Selecting from crystals of space group P4/nmm by elastic constant C11

The aim is to find, among 12 crystals of space group P4/nmm, one with an elastic constant C11 of 188.35 GPa, within 20.00 GPa. Candidates are calculated one after another with PBEsol in the unnamed plane-wave code. For each candidate, the mean nearest-neighbour distance is already known from previous calculations. The table lists these values.

```
candidate   mean nearest-neighbour distance (Å)
YMnAl                                      2.67
LaMnAs                                     2.61
LiMgBi                                     2.89
LiMgSb                                     2.81
BaSrHfSnO6                                 2.22
KLaHfO4                                    2.16
YMnC                                       2.22
ZrHfN2                                     2.24
ThNCl                                      2.60
LiMgAs                                     2.61
TaNbN                                      2.20
TiNbN2                                     2.10
```

For crystals of space group P4/nmm, earlier results show that the elastic constant C11 is mostly lower where the mean nearest-neighbour distance is larger. This helps in choosing which candidate to try.

1. The search starts with BaSrHfSnO6, which gives 289.24 GPa.
2. The result is above the target. A crystal with a larger mean nearest-neighbour distance is next, ZrHfN2 at 2.24 Å, and it gives 485.81 GPa.
3. For ZrHfN2 the value went the wrong way, contrary to the rule of thumb. The mean nearest-neighbour distance alone does not decide the outcome, and the search continues. Since the value is too high, LiMgSb is chosen next for its larger mean nearest-neighbour distance, 2.81 Å. It gives 79.86 GPa.
4. A straight line through the last two results puts the target at a mean nearest-neighbour distance of about 2.66 Å. Of the remaining candidates, YMnAl comes nearest, with 2.67 Å, and gives 136.36 GPa.
5. A linear estimate through the last two points gives a mean nearest-neighbour distance of about 2.54 Å. The nearest candidate still untried is ThNCl, at 2.60 Å, and it gives 188.30 GPa.

This crystal meets the target, which ends the search after five runs.